This search looks for a crystal among 13 crystals that contain arsenic whose transverse speed of sound comes to 2.851 km/s, to within 0.060 km/s. Each is calculated in turn with PET-MAD-S 1.6 in UPET 0.3.1. Volume per atom of the candidates, from earlier calculations:

```
candidate       structure  volume per atom (Å³)
Al4Ga2In2As5N3         Pm                18.659
AlGa2Sb2As           Imm2                26.878
RbSr2AsI2           P-6m2                39.381
Al3Ga3AsN5           P3m1                12.382
Cd2AsCl              P3m1                29.372
TaNb3Bi2As2            Cm                20.098
AlGa4As3N2            R3m                17.637
Al2Ga2SbAs3          P3m1                24.349
TaNbAs2                Pc                17.471
AlGa5As3P3             Pm                21.534
Ga6Sb5As               Cm                27.840
TaAs               I4_1md                17.325
AlGa3Bi2As2          P3m1                27.316
```

Earlier results on crystals that contain arsenic show a trend: where volume per atom is larger, transverse speed of sound is mostly lower. Candidates are chosen with this in mind.

1. The first crystal calculated is Al3Ga3AsN5, with a transverse speed of sound of 4.083 km/s.
2. Result too high. Next candidate Al2Ga2SbAs3, volume per atom 24.349 Å³, larger than before. Result 2.837 km/s.

This crystal is the one the search was looking for.